The question is at which pressure the mean nearest-neighbour distance of TiIr3 (Cu3Au type) reaches 2.6991 Å, within 0.0010 Å. We answer it with PBEsol calculations in CP2K. Only 0, 2, 4, 6 and 8 GPa are possible settings for a run here.

The first run, at 0 GPa, gives 2.7102 Å. The current value is too high, and pressure usually brings the atoms closer together. So the next run uses 2 GPa. The result is 2.7048 Å. From the last two runs, a straight line gives about 4.1 GPa. Closest available is 4 GPa, which gives 2.6995 Å. So 4 GPa does it, giving 2.6995 Å. In total we needed three runs.

For reference, the table collects all runs from above in the order they were carried out.

```
pressure (GPa)  mean nearest-neighbour distance (Å)
0                                            2.7102
2                                            2.7048
4                                            2.6995
```